Target: a Young's modulus of 99.0 GPa within 10.0 GPa. Candidates: 16 crystals that contain hafnium. Calculations: PET-OMAD-S, UPET, one at a time. Values of formation energy from earlier calculations are as follows.

```
candidate,structure,formation energy (eV/atom)
Hf5SiN8,F-43m,-1.59
ZrHfTi2N4,Cmmm,-1.91
Hf2TaVC2,Cm,-0.59
HfMoAs2,Imm2,-0.66
HfGe5N8,Pm,-0.38
Hf3CN2,P2/m,-1.69
Hf2SiC,Pmc2_1,-0.48
Zr3HfCN3,Amm2,-1.76
HfVB4,Immm,-0.86
HfCu,R-3m,0.15
HfC,zinc blende,-0.24
HfTa4C5,C2/m,-0.78
HfZnN2,I4_1/amd,-1.06
Hf2Cd,I4/mmm,-0.11
HfTa2MoC4,Pmm2,-0.59
HfNbSi4,Amm2,-0.60
```

Trend for crystals that contain hafnium from earlier results: higher formation energy, mostly lower Young's modulus. The candidates are chosen accordingly.

The first candidate is Hf2TaVC2. Its Young's modulus: 212.4 GPa.

Too high. Next candidate, higher in formation energy: Hf2Cd (-0.11 eV/atom), with 104.7 GPa.

The result matches the target 99.0 GPa, so this is the crystal looked for. The search stops after two runs.